Which of 10 films with (001) faces that contain palladium has a density of states near the Fermi level of 2.19 states/eV per atom, within 0.07 states/eV per atom? The density of states near the Fermi level was calculated for one candidate at a time with PBE in GPAW 26.7.0.

Values of the mean nearest-neighbour distance from earlier calculations are available for all candidates and are shown in the table.

| candidate | crystal structure | film | mean nearest-neighbour distance (Å) |
|---|---|---|---|
| Co2Pd3(001) | – | 10 Å, Co at the surface | 2.5950 |
| NiPd2IrGe2(001) | P-4m2 | 6.4 Å | 2.5702 |
| Pd(001) | fcc | 7.9 Å | 2.7654 |
| PdGe(001) | Pnma | 6.3 Å | 2.5109 |
| NiPd2RuGe2(001) | P-4m2 | 13.0 Å | 2.4970 |
| Pd3Pt2(001) | – | 10 Å, Pt at the surface | 2.7639 |
| PdSi(001) | P2_13 | 7.3 Å | 2.4802 |
| PdWSi(001) | Pnma | 14.9 Å | 2.4609 |
| PdSe2(001) | Pa-3 | 9.4 Å | 2.4744 |
| Au2Pd(001) | I4/mmm | 11.8 Å | 2.8365 |

Earlier results for films with (001) faces that contain palladium show that those with a larger mean nearest-neighbour distance mostly have a higher density of states near the Fermi level. This tendency guides the choice of the next candidate.

Starting with PdWSi(001), the result is 0.53 states/eV per atom. The value lies below the target. Pd(001), whose mean nearest-neighbour distance is larger at 2.7654 Å, is therefore calculated next and gives 2.19 states/eV per atom. The result falls within the tolerance, so this crystal is the one that was looked for, and the search ends after two runs.